The search looks among 14 crystals of space group Pmn2_1 that contain ruthenium for one with a density of 8.95 g/cm³ ± 0.20 g/cm³. Candidates are calculated one by one with MACE-MPA-0 in MACE. Known values of mean atomic mass for all candidates:

| candidate | mean atomic mass (u) |
|---|---|
| Mn2PtRuP2 | 78.00 |
| Ru2SbP | 88.72 |
| NbRuO4 | 43.00 |
| NiRu3SiGe | 77.10 |
| IrRuSi2 | 87.36 |
| Ru4SiGe | 84.17 |
| AlCuRu2 | 73.17 |
| CoRuSiGe | 65.18 |
| TiRuSi2 | 51.28 |
| TiRuO4 | 35.49 |
| Ru2SiGe | 75.71 |
| ZrRuN | 68.77 |
| V2CoRuSi2 | 53.01 |
| PtRuRe2Si2 | 120.79 |

Earlier results show a trend for crystals of space group Pmn2_1 that contain ruthenium. Those whose mean atomic mass is higher mostly have a higher density, and this guides the selection.

1. For PtRuRe2Si2, the first candidate, the density comes out at 14.54 g/cm³.
2. The result exceeds the target. Moving to a lower mean atomic mass, we take ZrRuN (68.77 u), which gives 8.58 g/cm³.
3. A straight line through the last two results puts the target at a mean atomic mass of about 72.00 u. Of the remaining crystals, AlCuRu2 comes nearest (73.17 u) and gives 9.06 g/cm³.

This is the crystal the search was looking for.